We look among 11 crystals of 5 elements for one with an effective electron mass of 0.208 mₑ, within 0.030 mₑ. The effective electron mass is calculated with PBE in SIESTA, one candidate after another. The geometries entering these calculations come from an earlier relaxation with PBEsol.

Earlier calculations provide the band gap of every candidate. These values are collected in the following table.

| candidate | band gap (eV) |
|---|---|
| HfSiGeSnO8 (C2) | 3.37 |
| LaScAlBiO6 (R3) | 2.93 |
| Al3In3Sb2As3P (P31m) | 0.58 |
| Hf4Si2GeSnO16 (P-4m2) | 3.73 |
| ScInSiGeO7 (P1) | 3.37 |
| CsLiTaNbO6 (R3m) | 2.73 |
| HfSiGePbO8 (Imm2) | 0.57 |
| BaSrZrTiO6 (F-43m) | 2.39 |
| ScAlGa4In2O12 (P1) | 2.17 |
| Sc2TaNbGe4O16 (C2) | 2.93 |
| Mg4SiGeSn2N8 (P1) | 2.19 |

For crystals of 5 elements, earlier results indicate that the effective electron mass is mostly larger where the band gap is larger. The choice of candidates follows this trend.

We begin with HfSiGeSnO8, whose effective electron mass comes out at 0.725 mₑ. We are above the target, so a crystal with a smaller band gap comes next. For BaSrZrTiO6, with 2.39 eV, the value is 0.579 mₑ. This is too high, so the next candidate should have a smaller band gap. We take Mg4SiGeSn2N8, with a band gap of 2.19 eV, and obtain 0.230 mₑ. Since the result falls within the tolerance, the search ends with this crystal.